**Dependence of the mean nearest-neighbour distance of In2BiSb (R3m) on biaxial strain in the (0001) plane**

This search addresses the biaxial strain in the (0001) plane at which In2BiSb (R3m) attains a mean nearest-neighbour distance of 2.8550 Å (tolerance 0.0020 Å), using UPET at the PET-OMAD-S level. Runs could be performed at -1.6, -0.8, 0, +0.8 and +1.6 % only.

The first run, at 0 %, gives 2.8466 Å. +1.6 % was tried next, because the value so far was too low and stretching a crystal usually moves its atoms apart. It gave 2.8619 Å. A straight line through the last two runs reaches the target at about +0.88 %. The nearest available setting, +0.8 %, gives 2.8550 Å. The tolerance is therefore satisfied, and the search was completed after three runs.